At what biaxial strain in the (001) plane does the volume per atom of SrTiO3 (cubic perovskite) reach 12.37 Å³, within 0.02 Å³? Calculations with PBE in VASP were used to find out. Bear in mind that we can only look at 0, +0.8, +1.6 and +2.4 %, since those are the settings for which runs can be done here.

The search begins at 0 %, which gives 12.24 Å³. The value so far is too low. Since stretching a crystal usually gives it more volume, the next setting to try is +1.6 %, which gives 12.52 Å³. A straight-line estimate through the last two runs lands at about +0.74 %. Since +0.8 % is the nearest available setting, that was run next, giving 12.38 Å³. The search is finished: the result lies within the tolerance, reached in three runs.